## Finding the biaxial strain in the (0001) plane that gives ZnNiSe2 (R-3m) a chosen density

At what biaxial strain in the (0001) plane does the density of ZnNiSe2 (R-3m) reach 6.88 g/cm³, within 0.01 g/cm³? We answer this with calculations using PET-OMat-S in UPET 0.3.1. Only the following settings are available for runs: -2.4, -1.6, -0.8 and 0 %.

We begin at 0 % and obtain 6.74 g/cm³.

Our current result is too low. We know that stretching a crystal usually lowers its density, and this tells us to move to −1.6 %. There the value is 6.84 g/cm³.

From a straight line through the last two points we estimate −2.24 %. The closest setting available is −2.4 %, giving 6.90 g/cm³.

We are left with two neighbouring settings, −2.4 % and −1.6 %, whose results bracket the target of 6.88 g/cm³ without either falling within the tolerance. The closer result belongs to −2.4 %: 6.90 g/cm³. A straight line through both results meets the target at about −2.13 %.